I wanted to find the biaxial strain in the (0001) plane at which AlGaO3 (R3c) has a density of 5.428 g/cm³, give or take 0.007 g/cm³, and used LDA in VASP 6.6.1 to get there. Runs are only possible at -1, -0.5, 0, +0.5 and +1 %, so I'll stick to those.

First I tried 0 %. That gives 5.405 g/cm³.

At this point the value is too low. Since stretching a crystal usually lowers its density, I moved to -0.5 %, which gave 5.441 g/cm³.

So the search ends without a match. The neighbours -0.5 % and 0 % straddle 5.428 g/cm³, and neither is close enough. I would report -0.5 %, which gave 5.441 g/cm³, and note that a linear estimate places the target near -0.32 %.